The task is to find the biaxial strain in the (001) plane that puts the density of Ir (fcc) at 21.84 g/cm³, with a tolerance of 0.06 g/cm³. We calculate with MEAM, using LAMMPS 22 Jul 2025. The available settings are -1.5, 0, +1.5 and +3 %. There are no runs at any other setting.

The first run is at 0 % and gives 22.55 g/cm³. We know that stretching a crystal usually lowers its density. With the current value too high, that points to +1.5 %, and the run there gives 22.17 g/cm³. On a straight line through the last two results, the target sits at about +2.8 %. At +3 %, the nearest setting, we get 21.81 g/cm³. That is within the tolerance, so the search stops here.